This section searches 12 crystals of three elements for one with a volume per atom of 14.51 Å³, to within 1.00 Å³. Candidates are calculated one at a time with PBE in VASP 6.6.1. The table below lists the candidates together with their mean atomic mass, which is already known.

| candidate | mean atomic mass (u) |
|---|---|
| SnBi3O (P4mm) | 152 |
| Sn2PbO3 (Pmmn) | 82 |
| LiPS3 (P-6c2) | 27 |
| Ti2SeS (P4/mmm) | 52 |
| NaSr2Sn3 (P6/mmm) | 92 |
| Hg2Ru2O7 (Fd-3m) | 65 |
| TmTaSe4 (P4/mmm) | 111 |
| CdH2O2 (I4/mmm) | 29 |
| Zr2PdS3 (P6/mmm) | 64 |
| Zr6RuGe (Fm-3m) | 90 |
| BaMoC2 (P4/mmm) | 64 |
| Zr3SnO8 (Cmmm) | 43 |

Earlier results for crystals of three elements indicate that a higher mean atomic mass mostly goes together with a larger volume per atom. The choice of candidates was based on this. As a starting point, Zr2PdS3 is calculated, giving a volume per atom of 20.96 Å³. The value exceeds the target, and the search therefore moves to a lower mean atomic mass. For Zr3SnO8, with a mean atomic mass of 43 u, the result is 12.98 Å³. A straight line through the last two results puts the target at a mean atomic mass of about 47 u. Of the remaining candidates, Ti2SeS comes nearest, with 52 u, and it gives 17.66 Å³. At this point the search comes to an end without a match. Taken together, the results so far and the rule that guided the search place the wanted crystal at a mean atomic mass between 43 u and 52 u, yet none of the candidates not yet tried falls in that interval. The closest result was that of Zr3SnO8, at 12.98 Å³.